Calculations with PBE in SIESTA are carried out at several settings of biaxial strain in the (001) plane in order to determine where the mean nearest-neighbour distance of Mg2HgTe2Se (I-4m2) reaches 2.7550 Å, within 0.0010 Å. The set of admissible settings is restricted to 0, +1.2, +2.4 and +3.6 %.

Starting at +3.6 %, the value obtained is 2.7619 Å. The present value is too high. As stretching a crystal usually moves its atoms apart, the appropriate next setting is +2.4 %. The calculation at this setting gives 2.7570 Å. The last step went in the right direction but not far enough, so the next run is made further on, at +1.2 %. It gives 2.7516 Å. The target of 2.7550 Å lies between the results for +1.2 % and +2.4 %, which are neighbouring settings, but neither result is within the tolerance. The closer of the two is +2.4 %, with 2.7570 Å. Linear interpolation between the two results places the target at about +2.0 %.